## Which of the crystals that contain calcium has the wanted band gap

Among 12 crystals that contain calcium, we look for a band gap of 2.195 eV, within 0.200 eV. Calculations with G0W0@PBEsol in VASP 6.6.1 test the candidates one after another. Each crystal structure was first relaxed with PBEsol, then used in these calculations. The table lists the known mean atomic mass of each candidate:

| candidate | structure | mean atomic mass (u) |
|---|---|---|
| CaZrO3 | cubic perovskite | 36 |
| CaSc2Si2 | P4mm | 37 |
| Ba2CaWS6 | I4/m | 69 |
| Na2CaOF2 | P4/mmm | 23 |
| Ca2ZnN2 | I4/mmm | 35 |
| CaMg2P2 | P-3m1 | 30 |
| CaZnC2O6 | R-3 | 23 |
| CaMg3O4 | Pm-3m | 22 |
| Ca2ZrTiO6 | P4mm | 32 |
| CaF2 | fluorite | 26 |
| CaMg2Sb2 | P-3m1 | 66 |
| Ca2SbCl | P3m1 | 59 |

The choice is guided by earlier results. In crystals that contain calcium, a higher mean atomic mass mostly comes with a smaller band gap. We start with CaMg2Sb2. The result is 1.424 eV. That is too low. So a crystal with a lower mean atomic mass comes next: Ca2SbCl, whose mean atomic mass is 59 u. It gives 2.010 eV. That is close enough to 2.195 eV. The search ends after two runs.